The aim is to find the biaxial strain in the (0001) plane at which BN (P6_3/mmc) has a minimum direct gap of 3.32 eV within 0.01 eV, using LDA calculations in Quantum ESPRESSO. Runs are available only at -1.5, -0.75, 0, +0.75 and +1.5 %.

A first calculation at 0 % yields 3.43 eV. The value exceeds the target. With a single point the direction is unknown, so the next run is at +1.5 %, giving 3.32 eV. This is within the tolerance, and the search ends.